For Hg2TeO3 (Pma2), the pressure is varied until the minimum direct gap comes within 0.02 eV of 2.27 eV, with each setting calculated in GPAW at the r2SCAN+D3(BJ) level. Runs are possible at the following settings only: 0, 0.5, 1, 1.5 and 2 GPa.

A first calculation at 0 GPa yields 2.66 eV. Because the first run was placed at the end of the available range and its value was too high, the search is restricted to the settings on one side. The next run uses 0.5 GPa, and 2.57 eV is obtained. The last two runs are joined by a straight line, which meets the target at roughly 2.17 GPa. A run at 2 GPa, the nearest available setting, yields 2.27 eV. At 2 GPa, the calculated value of 2.27 eV is sufficiently close to the target, so no further runs are needed.